Search over thickness of a film with (001) faces for a chosen minimum direct gap of ScVO4 (I4_1/a)

This search looks for the thickness of a film with (001) faces at which the minimum direct gap of ScVO4 (I4_1/a) hits 2.984 eV to within 0.030 eV, using LDA as implemented in CP2K. We did not relax the structures again here. They come from an earlier relaxation with HSE06. The setup allows runs at 5.3, 7.9, 10.6 and 13.2 Å and at nothing in between.

Starting point: 10.6 Å, which gives 2.485 eV.

We are below the target and do not yet know which way to move. So the next run is at 7.9 Å, which gives 2.508 eV.

Going further in the same direction, we run at 5.3 Å and obtain 3.003 eV.

This is close enough to the target of 2.984 eV, and the search stops after three runs.